Among 11 crystals of four elements, one is sought whose minimum direct gap lies within 0.10 eV of 3.42 eV. Candidates are calculated one after the other, using HISS in the unnamed plane-wave code. Structures were relaxed beforehand with r2SCAN. For all candidates, the mean atomic mass is known in advance. It is listed here.

\begin{tabular}{lrr}
\hline
candidate & structure & mean atomic mass (u) \\
\hline
LuAl2InO6 & P4/mmm & 44.0 \\
GaAgSiSe4 & I-4 & 74.5 \\
Sc2AlIn2N5 & C2/m & 41.7 \\
LaYV2O8 & I-4 & 38.1 \\
GaAuSiSe4 & I-4 & 87.2 \\
Al3GaInSb5 & R3m & 87.4 \\
GaIn2SbAs2 & I-4m2 & 95.2 \\
Al3SbAsP & P3m1 & 51.4 \\
Ga2CuPSe2 & I-4m2 & 65.3 \\
LiGaSiSe4 & I-4 & 60.1 \\
BeAl2SiAs4 & I-42m & 48.8 \\
\hline
\end{tabular}

Among crystals of four elements, those with a higher mean atomic mass mostly have a smaller minimum direct gap. The search uses this as a guide.

First candidate: Al3GaInSb5, with a minimum direct gap of 1.04 eV. This is too low. A crystal with a lower mean atomic mass is next: Al3SbAsP, with 51.4 u. It gives 1.73 eV. Below the target. The search turns to LaYV2O8, whose mean atomic mass is 38.1 u, a lower value. Its result is 5.25 eV. A linear estimate from the last two results gives a mean atomic mass of about 45.0 u. The closest remaining candidate is LuAl2InO6, at 44.0 u. The result is 1.85 eV. Linear estimate from the last two results: mean atomic mass of about 41.3 u. Nearest remaining candidate: Sc2AlIn2N5, at 41.7 u. Result: 3.38 eV. This crystal is the one sought. The search ends.